In this exercise, the biaxial strain in the (001) plane is varied until the density of FePd6Sb (P4/mmm) lies within 0.02 g/cm³ of 11.30 g/cm³. The density is calculated with PBEsol in VASP 6.6.1. Keep in mind that calculations are possible at -1.5, 0, +1.5 and +3 % only.

At 0 %, the first run gives 11.34 g/cm³. So far the result is too high, and it is known that stretching a crystal usually lowers its density. The search therefore continues with +1.5 % and obtains 11.23 g/cm³. Since 11.30 g/cm³ lies between the results for the adjacent settings 0 % and +1.5 %, and neither is within the tolerance, no available setting fits. The best we can report is 0 %, giving 11.34 g/cm³. Linear interpolation between the two suggests about +0.5 %.